At what shear strain between [1-100] and [11-20] would the band gap of Zn2TeS (P3m1) reach 0.357 eV, within 0.007 eV? Calculations with PBE in GPAW were used to find out. Only a fixed set of settings was available for the simulations: 0, +1.12, +2.25 and +3.38 %.

A first calculation at +2.25 % yielded 0.303 eV. The first value was too low. Without knowing which way to move, we ran a second calculation at +1.12 %, which gave 0.340 eV. That step went the right way but not far enough, so the next run was at 0 %, further on. It gave 0.377 eV. Although 0.357 eV fell between the values for 0 % and +1.12 %, neither was within the tolerance, and no setting lay between them. +1.12 % was the closer, giving 0.340 eV. A straight-line estimate between the pair placed the target at about +0.6 %.